## Dependence of the minimum optical phonon frequency of GaAlN2 (P4/mmm) on biaxial strain in the (001) plane

The biaxial strain in the (001) plane at which GaAlN2 (P4/mmm) attains a minimum optical phonon frequency of 227 cm⁻¹, within 1 cm⁻¹, is sought through calculations with PBEsol in VASP 6.6.1. The runs are restricted to -1.6, -0.8, 0, +0.8 and +1.6 %.

The search starts at 0 %, with 223 cm⁻¹.
As the value is too low and the trend unknown, a second run at +0.8 % yields 215 cm⁻¹.
Since the value moved away from the target, -0.8 %, on the opposite side, is tried: 230 cm⁻¹.
The search finds no suitable setting. Results for -0.8 % and 0 %, which are neighbours, bracket 227 cm⁻¹ without either falling within the tolerance. Interpolating linearly between them gives about -0.46 %, while the closest actual setting is -0.8 %, at 230 cm⁻¹.